Picking a crystal by its ionisation energy from among films that contain gallium

The task: find among 9 films that contain gallium one whose ionisation energy is 5.190 eV, within 0.030 eV. I worked through the candidates one at a time with HSE06 in VASP. The atomic positions and cells had been relaxed with PBE before I ran these calculations. Before choosing, it helps to look at the band gap of the candidates, which earlier calculations have already supplied. The table below gathers them.

| candidate | crystal structure | film | band gap (eV) |
|---|---|---|---|
| CsGaS2(001) | C2/c | 5.5 Å | 3.8 |
| Ga2BiSb(110) | I-42d | 4.5 Å | 1.3 |
| ScGaN2(11-20) | P3m1 | 10.2 Å | 2.9 |
| GaInAs2(11-20) | P3m1 | 8.4 Å | 1.7 |
| Al2GaSbAs2(010) | Cm | 8.4 Å | 1.7 |
| AlGaIn2Sb4(010) | Cm | 11.4 Å | 1.2 |
| Ga3SbAsP(11-20) | P3m1 | 8.2 Å | 1.6 |
| GaIn2SbP2(11-20) | P3m1 | 4.3 Å | 2.2 |
| GaCuO2(11-20) | P6_3/mmc | 7.6 Å | 2.0 |

Earlier results for films that contain gallium show that those with a larger band gap mostly have a higher ionisation energy, and I used this to guide my choice.

I began with CsGaS2(001) and got 5.666 eV. Since the value is too high, I chose GaIn2SbP2(11-20), with a band gap of 2.2 eV, which is smaller. The result is 5.659 eV. That is too high, so next comes a crystal with a smaller band gap: Ga2BiSb(110), with 1.3 eV. It gives 4.953 eV. Drawing a straight line through the last two results, I expect the target near a band gap of 1.6 eV. The closest candidate left is Ga3SbAsP(11-20), at 1.6 eV, which gives 5.293 eV. So the trail goes cold. The rule behind my search, read together with the values already in hand, points to a band gap somewhere from 1.3 eV to 1.6 eV. None of the untried crystals has one there. Of everything I computed, Ga3SbAsP(11-20) came nearest, with 5.293 eV.